# Picking one of the crystals of space group R3m by its band gap

This page tracks a search through 9 crystals of space group R3m for a band gap of 1.760 eV within 0.090 eV, with each candidate calculated separately in the unnamed code at the B3LYP level. The geometries were taken from an earlier relaxation with r2SCAN.

The mean atomic mass is already known for every candidate and is listed below.

| candidate | mean atomic mass (u) |
|---|---|
| Al3B2AsP4 | 30 |
| Ga2In2As3P | 78 |
| B7Sb2As2P3 | 40 |
| Ga2In2SbAs3 | 89 |
| Cd2Hg2Te3Se | 136 |
| Ga7Sb2As2P3 | 70 |
| Al7Sb2As2P3 | 48 |
| Al3Ga2AsP4 | 42 |
| Al3In2AsP4 | 51 |

For crystals of space group R3m, earlier results suggest that the mean atomic mass and the band gap mostly move in opposite directions, so those with a higher mean atomic mass tend to have a smaller band gap. This guides the choice.

1. For Al7Sb2As2P3, the first candidate, the calculation yields 1.455 eV.
2. Because the result is too low, we choose B7Sb2As2P3 next, whose mean atomic mass of 40 u is lower. Its value is 1.475 eV.
3. Below target. The next choice is Al3B2AsP4, with a lower mean atomic mass of 30 u. Its result is 1.817 eV.

This crystal therefore fulfils the search, which ends after three runs.